### Searching crystals that contain indium for a wanted density

Here we search 12 crystals that contain indium for a density of 5.33 g/cm³. The tolerance is 0.10 g/cm³. We calculate one candidate after the other with PBEsol in VASP 6.6.1. We do not need to calculate the mean atomic mass. It is known for all candidates:

<table>
<tr><th>candidate</th><th>mean atomic mass (u)</th></tr>
<tr><td>InSb (I-4m2)</td><td>118.29</td></tr>
<tr><td>TaInNi2 (Heusler)</td><td>103.29</td></tr>
<tr><td>Cs2TiInH6 (Fm-3m)</td><td>43.46</td></tr>
<tr><td>AlGa2InSbAs3 (Pmm2)</td><td>78.47</td></tr>
<tr><td>Ga2In2GeTe5 (R3m)</td><td>107.97</td></tr>
<tr><td>InSbS2 (P-6m2)</td><td>75.17</td></tr>
<tr><td>InAuTe2 (P3m1)</td><td>141.75</td></tr>
<tr><td>In3Ag5O4 (Pm)</td><td>78.98</td></tr>
<tr><td>Ga3In2As5 (I-4m2)</td><td>81.34</td></tr>
<tr><td>ScInN2 (Pna2_1)</td><td>46.95</td></tr>
<tr><td>GaIn2Sb3 (Cm)</td><td>110.77</td></tr>
<tr><td>Ga3In3As2P4 (Cm)</td><td>68.95</td></tr>
</table>

Earlier results give us a rule of thumb for crystals that contain indium. When the mean atomic mass is higher, the density is mostly higher too. This guides which candidate we try.

Our first calculation is for GaIn2Sb3. It gives 5.65 g/cm³.

The result is too high. We move to a lower mean atomic mass and take TaInNi2 (103.29 u). It gives 12.09 g/cm³.

This is further from the target than before, even though TaInNi2 was chosen by the rule of thumb. Clearly the mean atomic mass is not the only thing that matters. We keep going. We are above the target. So we look for a lower mean atomic mass. ScInN2, at 46.95 u, gives 5.27 g/cm³.

That is close enough to 5.33 g/cm³. This crystal is the one we wanted.